The aim of this search is to find the pressure at which the maximum zone-centre phonon frequency without LO shift of MgHgTe2 (I-42d) reaches 259.22 cm⁻¹, within 2.00 cm⁻¹. Each run is a PBEsol calculation in the unnamed code. Only the settings 0, 1, 2 and 3 GPa can be computed.

The first run, at 0 GPa, gives 252.51 cm⁻¹. The first run used the setting at one end of the available range, and its result was too low. Only settings on one side of it remain, so the next run uses 2 GPa, which gives 273.03 cm⁻¹.

A straight line through the last two runs reaches the target at about 0.7 GPa. The nearest available setting is 1 GPa, which gives 263.11 cm⁻¹. No available setting meets the tolerance. The neighbouring settings 0 GPa and 1 GPa give results on either side of 259.22 cm⁻¹, and of the two, 1 GPa comes closest with 263.11 cm⁻¹. Interpolating linearly between them places the target near 0.6 GPa.